This section determines the biaxial strain in the (0001) plane for which GaIn3AsP3 (R3m) has a volume per atom of 24.9 Å³, with a tolerance of 0.1 Å³. The calculations were done with tblite 0.8.0 at the GFN1-xTB level. Permitted settings for the runs: -2, -1, 0, +1 and +2 %.

The search starts at 0 %, with a result of 25.6 Å³.

The last value is too high. Because stretching a crystal usually gives it more volume, the search moves to -2 %. The result there is 24.9 Å³.

This meets the target: at -2 % the value is 24.9 Å³, after two runs in total.